### Finding a given defect formation energy among molybdenum vacancies in crystals that contain sulfur

I looked for a crystal among 10 molybdenum vacancies in crystals that contain sulfur with a defect formation energy of 6.51 eV within 0.07 eV, calculating one candidate at a time with PBE+D3(BJ) in VASP 6.6.1. Earlier calculations already give the maximum shift of a host atom of every candidate. They are listed below.

```json
[
  {"candidate": "Mo4TeSe4S3", "crystal structure": "Pm", "defect": "Mo vacancy (next to 3 S, 2 Se and 1 Te), cell of 23 atoms", "max. shift of a host atom (Å)": 0.67},
  {"candidate": "WMoTeS3", "crystal structure": "Imm2", "defect": "Mo vacancy (site 1 of 2), cell of 23 atoms", "max. shift of a host atom (Å)": 0.09},
  {"candidate": "NbMo3S8", "crystal structure": "P-6m2", "defect": "Mo vacancy (site 1 of 2), cell of 35 atoms", "max. shift of a host atom (Å)": 0.11},
  {"candidate": "TiMoSe2S2", "crystal structure": "P3m1", "defect": "Mo vacancy (next to 3 S and 3 Se), cell of 35 atoms", "max. shift of a host atom (Å)": 0.17},
  {"candidate": "Mo4Se3S5", "crystal structure": "P3m1", "defect": "Mo vacancy (site 2 of 4), cell of 35 atoms", "max. shift of a host atom (Å)": 0.12},
  {"candidate": "Mo4SeS7", "crystal structure": "Pm", "defect": "Mo vacancy (site 1 of 4), cell of 23 atoms", "max. shift of a host atom (Å)": 0.49},
  {"candidate": "Mo4Se7S", "crystal structure": "Cm", "defect": "Mo vacancy (site 4 of 4), cell of 23 atoms", "max. shift of a host atom (Å)": 0.50},
  {"candidate": "TaMo3S8", "crystal structure": "Pmm2", "defect": "Mo vacancy (site 3 of 3), cell of 23 atoms", "max. shift of a host atom (Å)": 0.10},
  {"candidate": "Ta2Mo2Se3S5", "crystal structure": "Pm", "defect": "Mo vacancy (next to 5 S and 1 Se), cell of 23 atoms", "max. shift of a host atom (Å)": 0.63},
  {"candidate": "WMo3Se4S4", "crystal structure": "P3m1", "defect": "Mo vacancy (site 3 of 3), cell of 35 atoms", "max. shift of a host atom (Å)": 0.19}
]
```

Earlier results for molybdenum vacancies in crystals that contain sulfur show that those with a larger maximum shift of a host atom mostly have a lower defect formation energy. I used this to choose the candidates.

The Mo vacancy in Ta2Mo2Se3S5 comes first. The calculation gives 4.68 eV. That is too low, so the next candidate has a smaller maximum shift of a host atom: the Mo vacancy in WMoTeS3, at 0.09 Å. It gives 6.56 eV. This is the crystal I was looking for, so the search ends here.